**Finding the biaxial strain in the (11-20) plane that gives GaAlP2 (P3m1) a set mean nearest-neighbour distance**

We want the biaxial strain in the (11-20) plane at which the mean nearest-neighbour distance of GaAlP2 (P3m1) reaches 2.349 Å, within 0.002 Å. PBE calculations in VASP 6.6.1 answer this. Only a fixed set of settings is available: -2.4, -1.2, 0, +1.2 and +2.4 %.

The search starts at 0 %, with a result of 2.381 Å.

Physics points the way here: stretching a crystal usually moves its atoms apart. With the value too high, we pick -1.2 %. The result is 2.364 Å.

The last two runs give a linear estimate of about -2.3 %. We choose -2.4 %, the closest setting, and find 2.348 Å.

This is close enough. We end the search here.